The density of Pb5Se4S (I4/mmm) as a function of biaxial strain in the (110) plane: locating the target

The question for Pb5Se4S (I4/mmm) is at which biaxial strain in the (110) plane its density reaches 8.47 g/cm³, within 0.02 g/cm³. We are answering it with PBEsol calculations in VASP 6.6.1. Only -2.25, -1.5, -0.75 and 0 % are open to us as settings for the runs.

The first run, at 0 %, gives 8.24 g/cm³. Our current value is too low, and stretching a crystal usually lowers its density. That tells us which side to search, so the next setting was -0.75 %, giving 8.35 g/cm³. A straight line through the last two runs reaches the target at about -1.57 %. The nearest setting we can use is -1.5 %, which gives 8.47 g/cm³. This meets the target of 8.47 g/cm³ within the tolerance, and the search is finished.